Which of 14 crystals of space group Imm2 has a Debye temperature of 206.56 K, within 20.00 K? You calculate the Debye temperature for one candidate at a time with PET-OMat-S in UPET.

We start from known values. The next table gives the mean nearest-neighbour distance of each candidate from earlier work.

| candidate | mean nearest-neighbour distance (Å) |
|---|---|
| Hf3VN4 | 2.1943 |
| In2BSbAs2 | 2.3347 |
| MnFeNi2 | 2.4967 |
| Al3AsP2 | 2.3978 |
| Eu2MnCrSb4 | 2.9872 |
| CoNiCu2 | 2.4839 |
| TiTaAl8Co2 | 2.5870 |
| TiNb3N4 | 2.2114 |
| VNiAg | 2.5733 |
| Ga3AsP2 | 2.3986 |
| In3AsP2 | 2.5955 |
| TaNbMoC3 | 2.1987 |
| NbVP2 | 2.4454 |
| Hg5Te4Se | 2.8138 |

Among crystals of space group Imm2, those with a larger mean nearest-neighbour distance mostly have a lower Debye temperature in earlier results, and this guides our choice.

For TiNb3N4, the first candidate, you obtain 781.32 K. The result lies above the target. You move to a larger mean nearest-neighbour distance and pick Eu2MnCrSb4 (2.9872 Å), which yields 217.06 K. That matches the target of 206.56 K, and the search ends after two runs.